### Ta2C (CdI2 type): setting the in-plane stress by changing the biaxial strain in the (0001) plane

For Ta2C (CdI2 type), the biaxial strain in the (0001) plane is changed until the in-plane stress is 4.97 GPa, within 1.00 GPa. All runs are done with PBEsol in VASP. Only the values -2, -1, +1 and +2 % can be sampled in the calculations.

A first run at -1 % yields -5.96 GPa. The value is too low at this point. We moved to +1 %, since more stretching needs more tensile stress. The new value is 5.58 GPa. This result lies close enough to the target of 4.97 GPa. The search stops after two runs.